Which of 9 antimony-doped crystals that contain sulfur has a change in volume per atom of 2.696 %, within 0.100 %? I calculate the change in volume per atom one candidate at a time with r2SCAN+D3(BJ)-ATM in the unnamed plane-wave code.

The table below lists the distance to the site's neighbours of every candidate, taken from earlier calculations.

| candidate | crystal structure | defect | mean distance to neighbours (Å) |
|---|---|---|---|
| Ag2HgSiS4 | I-42m | Sb-doped, cell of 32 atoms | 2.685 |
| SrCu2SiS4 | I-42m | Sb-doped, cell of 32 atoms | 2.477 |
| ZnCu2SiS4 | Pmn2_1 | Sb-doped, cell of 32 atoms | 2.507 |
| Zn5Cd2Se2S5 | R3m | Sb-doped, cell of 42 atoms | 2.667 |
| PtTeS | P-3m1 | Sb-doped, cell of 24 atoms | 2.660 |
| PdSeS | Pca2_1 | Sb-doped, cell of 24 atoms | 2.567 |
| Cu2AgPS4 | Pmn2_1 | Sb-doped, cell of 32 atoms | 2.544 |
| Cu3PS4 | Pmn2_1 | Sb-doped, cell of 32 atoms | 2.484 |
| Zr3Se4S2 | R3 | Sb-doped, cell of 36 atoms | 2.898 |

Guide for the choice: in earlier results for antimony-doped crystals that contain sulfur, crystals with a larger distance to the site's neighbours have mostly had a smaller change in volume per atom. Starting with Sb-doped Zn5Cd2Se2S5, I obtain 1.631 %. Too low. I pick Sb-doped PdSeS, with a smaller distance to the site's neighbours of 2.567 Å, and get -1.616 %. The result of Sb-doped PdSeS moved away from the target, against the rule of thumb, so the distance to the site's neighbours is not all that counts. Since the value falls short, I move to a smaller distance to the site's neighbours and choose Sb-doped SrCu2SiS4 (2.477 Å). The result is 3.393 %. From a straight line through the two latest results, the target lies near a distance to the site's neighbours of 2.490 Å. Sb-doped Cu3PS4, with 2.484 Å, is closest and gives 2.688 %. That puts it within the tolerance of the target, so this is the crystal sought, found after four runs.